At which share of As replaced by P does the lattice parameter c of Hg2GeSnAs4 (I-4) reach 11.595 Å, within 0.020 Å? PBEsol calculations in VASP 6.6.1 are used to find out. No settings other than 0, 25, 50, 75 and 100 % can be run.

A first calculation at 50 % returns 11.544 Å. With the value too low and only one point so far, the next calculation is placed at 75 %, which yields 11.397 Å. The last step went the wrong way, so the next run is at 25 %, on the other side. It gives 11.631 Å. The search ends without a match. The results at 25 % and 50 %, which are neighbours among the available settings, bracket 11.595 Å, yet both fall outside the tolerance. 25 % comes closest, at 11.631 Å. Linear interpolation puts the target near 35 %.